The task is to identify, from 14 crystals that contain indium, a crystal whose minimum direct gap equals 1.3 eV within 0.1 eV. I proceed candidate by candidate, calculating the minimum direct gap with GLLB-SC in GPAW 26.7.0. I did not relax the structures with the method used for the properties but beforehand, with r2SCAN.

For each candidate the mean atomic mass is already known. It is listed in the following table.

```
candidate  structure  mean atomic mass (u)
AlInAs2         P3m1                  72.9
ScInO3          P3m1                  41.6
YScInN3         C2/m                  48.5
AlGaIn6S8       Amm2                  65.1
Sr2VInO6       Fm-3m                  43.7
Ga2InAs2P       Imm2                  72.5
InAlN2         I-42d                  42.5
Ga5InN6           Cm                  45.6
AlGaInN3        P2_1                  42.3
InF3            R-3c                  43.0
Al3InAs4        Pmm2                  61.9
InAgS2         P-4m2                  71.7
AlGa2InP4      P-42m                  50.6
KInS2           R-3m                  54.5
```

Among crystals that contain indium, a higher mean atomic mass has mostly gone together with a smaller minimum direct gap in earlier results, and I let this guide my choice.

1. For AlGaIn6S8, the first candidate, I obtain 1.8 eV.
2. Since the value exceeds the target, the next candidate should have a higher mean atomic mass. I chose InAgS2 (71.7 u) and obtained 1.2 eV.

This crystal is the one sought, and two runs were enough to find it.